**Finding the strain along [100] under uniaxial stress at which Si2Ge (C2/m) reaches a target volume per atom**

For Si2Ge (C2/m), the question was which strain along [100] under uniaxial stress would bring the volume per atom to 21.54 Å³, within 0.03 Å³. Runs with optB86b-vdW in VASP 6.6.1 were made to settle it. Calculations were limited to the settings 0, +1.2, +2.4 and +3.6 %.

The search started with a run at 0 %, which gave 21.35 Å³. Given a value that was too low, and given that stretching a crystal usually gives it more volume, the search moved to +2.4 %. The calculation returned 21.69 Å³. A straight line through the last two runs reached the target at about +1.3 %. The nearest available setting was +1.2 %, which gave 21.52 Å³. This was within the tolerance of the target, and the search ended after three runs.